The question for this entry: at which biaxial strain in the (001) plane does the density of Mg2GeO4 (I-42d) reach 3.746 g/cm³, within 0.010 g/cm³? We answer it with PBEsol calculations in VASP 6.6.1. Only -3, -1.5, 0, +1.5 and +3 % are available as settings for a run.

Our first setting is 0 %. It gives 3.638 g/cm³. Our last value was too low, and since stretching a crystal usually lowers its density, we know where to look next. The run at −1.5 % gives 3.696 g/cm³. From the last two runs, a straight line predicts the target at roughly −2.8 %. The nearest setting on offer is −3 %. It yields 3.744 g/cm³. 3.744 g/cm³ at −3 % meets the target of 3.746 g/cm³, so we stop here after three runs.